# A crystal with a set formation energy, sought among crystals of space group C2/m

Sought: which of 11 crystals of space group C2/m has a formation energy of -0.436 eV/atom, within 0.060 eV/atom. The formation energy is calculated with LDA in CP2K, one candidate at a time.

Earlier calculations give the following values of volume per atom for the candidates.

\begin{tabular}{lr}
\hline
candidate & volume per atom (Å³) \\
\hline
MnBiTe3 & 28.88 \\
YSc6InN8 & 11.49 \\
B2PN & 11.90 \\
Cd2Sn3O8 & 13.21 \\
Ge7TeSe6 & 21.64 \\
MnSbTe3 & 28.15 \\
Na2In3AgS6 & 19.57 \\
TiSnSe2S2 & 21.42 \\
Sb4Te3Se3 & 29.00 \\
MnAsTe3 & 26.30 \\
InBiSe3 & 25.76 \\
\hline
\end{tabular}

Earlier results for crystals of space group C2/m show that those with a larger volume per atom mostly have a higher formation energy. This was used to guide the choice.

The search starts with TiSnSe2S2, for which a formation energy of -0.802 eV/atom is obtained. The value lies below the target. A larger volume per atom is therefore sought, and InBiSe3, at 25.76 Å³, gives -0.406 eV/atom. This crystal is the one sought, and the search ends.